For ZnCdSeS (Pmm2), which strain along [001] under uniaxial stress brings the maximum zone-centre phonon frequency without LO shift to 259.8 cm⁻¹, within 0.5 cm⁻¹? We calculate it with PBE, using CP2K 2026.2. Any run has to use one of -1.6, -0.8, 0, +0.8 and +1.6 %. Settings in between are not available.

Run one, at 0 %: 250.9 cm⁻¹. The value falls short, but one run gives no direction. At -1.6 % we get 259.9 cm⁻¹. This is close enough to 259.8 cm⁻¹, within the tolerance. The search ends after two runs.